For CdSe (wurtzite), the question is which biaxial strain in the (0001) plane gives a mean nearest-neighbour distance of 2.626 Å, to within 0.002 Å. It is answered with PBE+D3(BJ) calculations in GPAW. The choice of setting is confined to -2.4, -1.2, 0, +1.2 and +2.4 %.

Starting at +1.2 % gives 2.653 Å.

Current value: too high. As stretching a crystal usually moves its atoms apart, the search turns to 0 %, which returns 2.641 Å.

A straight line through the last two runs reaches the target at about -1.5 %. The nearest available setting is -1.2 %, which gives 2.630 Å.

The last step went the right way but not far enough, so the next run is at -2.4 %. It gives 2.619 Å.

Between -2.4 % and -1.2 % the result crosses 2.626 Å, but no available setting gets close enough. The nearer of the two is -1.2 % (2.630 Å). A straight-line estimate places the target at about -1.6 %.

The complete set of runs, listed in the order performed, is as follows.

```
strain (%)  mean nearest-neighbour distance (Å)
1.2                                       2.653
0                                         2.641
-1.2                                      2.630
-2.4                                      2.619
```